### Crystals of the NiAs type screened for a target longitudinal speed of sound

Among 15 crystals of the NiAs type, one with a longitudinal speed of sound of 4.02 km/s to within 0.20 km/s was sought. Candidates were calculated one at a time with r2SCAN in VASP. Earlier calculations provide the volume per atom of each candidate, as given in the table below.

| candidate | volume per atom (Å³) |
|---|---|
| GeSn | 24.25 |
| AuPb | 25.55 |
| PaN | 15.32 |
| MgS | 17.58 |
| SiGe | 17.86 |
| AlAs | 18.06 |
| HfSe | 19.10 |
| AuSi | 17.92 |
| IrPb | 21.10 |
| GaAs | 19.12 |
| WN | 10.04 |
| AlN | 8.39 |
| PtSb | 20.88 |
| NbSe | 17.81 |
| PbS | 26.75 |

Earlier results for crystals of the NiAs type show that those with a larger volume per atom mostly have a lower longitudinal speed of sound. This trend guided the choice of candidates. The search opens with PaN, whose longitudinal speed of sound comes out at 4.59 km/s. Too high. A crystal with a larger volume per atom is chosen, NbSe (17.81 Å³), and gives 5.75 km/s. With NbSe, the result departs from the target instead of approaching it, so the volume per atom cannot be the only factor. As the value is above the target, IrPb is chosen next for its larger volume per atom of 21.10 Å³, and it gives 3.70 km/s. The linear estimate based on the last two results is a volume per atom of about 20.59 Å³. Of the candidates not yet calculated, PtSb (20.88 Å³) lies nearest and yields 3.82 km/s. Because this result lies within the tolerance, this crystal is the one sought, identified after four runs.